Using the unnamed code with PBEsol, we search for the strain along [100] under uniaxial stress at which the density of Ba2CaNb3O9 (Cmmm) equals 6.204 g/cm³ within 0.005 g/cm³. Calculations can only be run at the following settings: -2, -1, 0, +1 and +2 %.

The first calculation is made at 0 % and gives 6.181 g/cm³. The current value is too low, and stretching a crystal usually lowers its density. This points towards -2 %, where the result is 6.227 g/cm³.

A linear estimate from the last two runs puts the target at about -1.0 %. The nearest setting we can use is -1 %, giving 6.204 g/cm³. The target of 6.204 g/cm³ is met within the tolerance, and the search ends here.